# Density across crystals that contain yttrium: search for a target value

Using Quantum ESPRESSO 7.5 with PBEsol, candidates from 9 crystals that contain yttrium are calculated one by one until one has a density of 8.7 g/cm³ within 0.1 g/cm³. The table below lists the mean atomic mass of each candidate, which is already known.

```
candidate,mean atomic mass (u)
Y2TlAg (Heusler),122.52
LaY3O6 (R32),50.16
Y3Ag2Ir (P-3m1),112.45
Y2CuAgCl8 (P-4),52.74
YAlN2 (I4_1/amd),35.98
YNbSeN2 (P-6m2),57.76
YTlCdN2 (Pmm2),86.74
Y3Ni13B2 (P6/mmm),58.41
YNbO4 (C2/c),40.97
```

Earlier results for crystals that contain yttrium show that those with a higher mean atomic mass mostly have a higher density. This guides the choice. Starting with YAlN2 gives 5.1 g/cm³. With the value too low, Y3Ag2Ir is tried next for its higher mean atomic mass of 112.45 u. Result: 8.7 g/cm³. This is the crystal that was looked for. It meets 8.7 g/cm³, and the search needed two runs.